Using PBEsol in VASP, we look for the pressure that brings the lattice parameter a of GaAs (zinc blende) to 5.522 Å, within 0.020 Å. Any answer must be taken from the settings that can actually be run, which are 0, 2, 4 and 8 GPa.

Starting at 4 GPa, the result is 5.565 Å. The value so far is too high. Since pressure usually shortens the lattice parameters, the next run moves to 8 GPa, which gives 5.488 Å. None of the available settings is within the tolerance. The target, 5.522 Å, falls between the results for 4 GPa and 8 GPa, and these two are neighbours. Of the two, 8 GPa is closer, with 5.488 Å. Drawing a straight line between the two results gives about 6.2 GPa for the target.